This entry records a search among 9 crystals of space group R3 for one with a minimum optical phonon frequency of 68 cm⁻¹, within 4 cm⁻¹. Candidates are calculated one after another with MACE-MPA-0, using MACE 0.3.16. The bulk modulus of each candidate, known from earlier calculations, is listed below.

| candidate | bulk modulus (GPa) |
|---|---|
| Mg2HfTiO6 | 150.4 |
| ScGa5N6 | 149.4 |
| ScGaO3 | 141.2 |
| Co3PtSi4 | 228.8 |
| Ga5SbAs4P2 | 55.2 |
| NaRu2BiO6 | 122.7 |
| FeCo3Si4 | 238.4 |
| YAl3O6 | 184.3 |
| LiAgBi2O6 | 86.2 |

For crystals of space group R3, previous results suggest that the minimum optical phonon frequency is mostly higher when the bulk modulus is higher, and the candidates are chosen with this in mind.

The first candidate is YAl3O6, with a minimum optical phonon frequency of 160 cm⁻¹.

Since this lies above the target, the next candidate is Ga5SbAs4P2, with a lower bulk modulus of 55.2 GPa. It gives 47 cm⁻¹.

A linear estimate from the last two results points to a bulk modulus of roughly 79.2 GPa. The closest remaining candidate is LiAgBi2O6, at 86.2 GPa, which gives 62 cm⁻¹.

Too low, so NaRu2BiO6 is chosen next for its higher bulk modulus of 122.7 GPa. Its result is 107 cm⁻¹.

The search ended without a match. Going by the results so far and the rule that guided the search, the wanted crystal should have a bulk modulus between 86.2 GPa and 122.7 GPa, but none of the untried candidates falls within that range. The closest result was that of LiAgBi2O6, at 62 cm⁻¹.